At which biaxial strain in the (001) plane does the effective electron mass of NbVZnCdO7 (P1) reach 1.890 mₑ, within 0.009 mₑ? This is answered here by calculations with PBE in the unnamed code. For reference, the available settings are -3, -2, -1 and 0 %, and no others.

The search starts at 0 %, with a result of 1.834 mₑ. Since the first run already used the outermost setting and fell short, only one side of the range is left to try. With -2 %, the value comes out at 1.953 mₑ. A linear estimate based on the two most recent runs points to about -0.9 %. Running at the nearest setting, -1 %, gives 1.890 mₑ. This lies within the tolerance, so the search ends after three runs.